Matching a wanted mean nearest-neighbour distance among crystals that contain phosphorus

The question is which of 15 crystals that contain phosphorus has a mean nearest-neighbour distance of 2.65 Å, within 0.02 Å. The mean nearest-neighbour distance is calculated with PET-MAD-S 1.6 in UPET 0.3.1, for one candidate at a time. For each candidate, the known mean atomic mass is listed below.

```
candidate    structure  mean atomic mass (u)
ZrNbP             Pnma                  71.7
In5Sb3P2          Imm2                 100.1
Ga3AsP2           Imm2                  57.7
Ga4P3N           P-43m                  48.2
In5As2P2N          R3m                  80.0
Ge4P2IBr            Cm                  69.9
Al3In3As5P          Cm                  69.2
K2Mg2SbP          P4mm                  46.6
Al3B2As3P2         R3m                  38.9
Ga4SbAsP4          R3m                  59.9
LiCu4Bi2P       P4/mmm                  88.8
Al3GaSb2AsP         Pm                  62.5
Al5AsP4            R3m                  33.4
Al4InSb2P3          Cm                  55.9
Al6P5N            P31m                  27.6
```

The choice is guided by earlier results. For crystals that contain phosphorus, those with a higher mean atomic mass mostly show a larger mean nearest-neighbour distance.

The first calculation is for ZrNbP. Its mean nearest-neighbour distance is 2.61 Å. Since this is too low, LiCu4Bi2P is chosen next. Its mean atomic mass, 88.8 u, is higher. It gives 2.48 Å. Against the rule of thumb, LiCu4Bi2P moved the result away from the target. So the mean atomic mass is only a rough guide. The search goes on. To bring the result up, we pick a crystal with a higher mean atomic mass, namely In5Sb3P2 at 100.1 u. The calculation gives 2.64 Å. That matches the target. No further crystal needs to be checked.